## Searching among films that contain tellurium for a prescribed electron affinity

This section follows a search among 10 films that contain tellurium for an electron affinity of 4.31 eV, within 0.05 eV, in which the candidates are calculated one at a time with SCAN in VASP. It should be said that the structures were not relaxed in these calculations but had been relaxed beforehand with r2SCAN.

Earlier calculations provide the band gap for every candidate, as collected below.

| candidate | crystal structure | film | band gap (eV) |
|---|---|---|---|
| NaLaTe2(10-10) | R-3m | 7.9 Å | 1.9 |
| Cd2HgTeS2(11-20) | P3m1 | 8.6 Å | 1.4 |
| CdTe(11-20) | wurtzite | 6.9 Å | 2.1 |
| MgTe(10-10) | wurtzite | 7.9 Å | 3.0 |
| Cd2TeSe(11-20) | P3m1 | 4.4 Å | 2.5 |
| CdPb4Te4S(11-20) | R3m | 6.6 Å | 0.4 |
| Ag4TeSe(010) | Pc | 4.3 Å | 1.5 |
| Ge2Sb2Te5(010) | Cm | 12.0 Å | 0.5 |
| Cs2TeI6(111) | Fm-3m | 20.1 Å | 1.7 |
| BaTeO3(001) | P2_1/m | 6.8 Å | 4.1 |

Earlier results for films that contain tellurium show that those with a larger band gap mostly have a smaller electron affinity. This guides the choice among the candidates.

The search starts with Ag4TeSe(010), and the result is 3.70 eV.

To raise the result, a crystal with a smaller band gap is chosen, namely Ge2Sb2Te5(010) at 0.5 eV, and it yields 4.14 eV.

The value is below the target, and the next candidate is therefore CdPb4Te4S(11-20), whose band gap of 0.4 eV is smaller. Its result is 4.32 eV.

With this value inside the tolerance, the crystal in question has been found.